The question here is at which share of Se replaced by Te the lattice parameter b of GeSe (single layer) reaches 4.374 Å, within 0.006 Å. I answered it with PBE calculations in GPAW. Keep in mind that we can run it at 0, 25, 50, 75 and 100 %, and at no other setting.

The first run was at 75 %, with a result of 4.354 Å. This is below the target, but a single run doesn't show which way to move. A second run at 50 % gave 4.335 Å. The result moved away from the target, so I went to the other side, to 100 %, which gave 4.375 Å. That meets the target within the tolerance, so there was no need to go further. In all, the search used three runs.